Which thickness of a hydrogen-capped film with (110) faces brings SiGe (zinc blende) to the target ionisation energy?

The aim is to find the thickness of a hydrogen-capped film with (110) faces at which SiGe (zinc blende) reaches an ionisation energy of 5.18 eV, to within 0.03 eV. We use rSCAN calculations, run in GPAW 26.7.0. The geometries come from an earlier relaxation with PBEsol. The settings we can compute are limited to 3.9, 7.8, 11.7 and 15.7 Å.

The starting point is 7.8 Å, with a result of 4.77 eV. We are below the target but do not yet know which way to go, so we also run at 11.7 Å. That gives 4.66 eV. Since the last step made things worse, the next run is on the other side, at 3.9 Å, and it gives 5.20 eV. That is inside the tolerance for a target of 5.18 eV, so we stop after three runs.